The target was a density of 13.13 g/cm³, with a tolerance of 0.40 g/cm³, and the candidates were 9 crystals of two elements. Each run used PBE in the unnamed code and covered a single candidate. Before any runs were made, the mean atomic mass of every candidate was available, and the table listed it.

| candidate | structure | mean atomic mass (u) |
|---|---|---|
| Ta3N | P-62m | 139 |
| PtH2 | P6_3/mmc | 66 |
| FeNi3 | Cu3Au type | 58 |
| Ge2F3 | P6/mmm | 40 |
| PtH2 | P6/mmm | 66 |
| Al2O3 | Pnnm | 20 |
| Si5P3 | P-3m1 | 29 |
| Cu3Re | Cu3Au type | 94 |
| FeSi | zinc blende | 42 |

Among crystals of two elements, earlier results showed that the density was mostly higher where the mean atomic mass was higher. The search followed this trend.

Starting with PtH2 (P6_3/mmc), we found a density of 9.48 g/cm³. Since the value was below the target, the search moved to a higher mean atomic mass with Cu3Re, at 94 u, which gave 12.22 g/cm³. The last value fell short of the target, so Ta3N, with its higher mean atomic mass of 139 u, was calculated next, giving 13.01 g/cm³. The result was within the tolerance of the target, which identified this crystal as the one sought.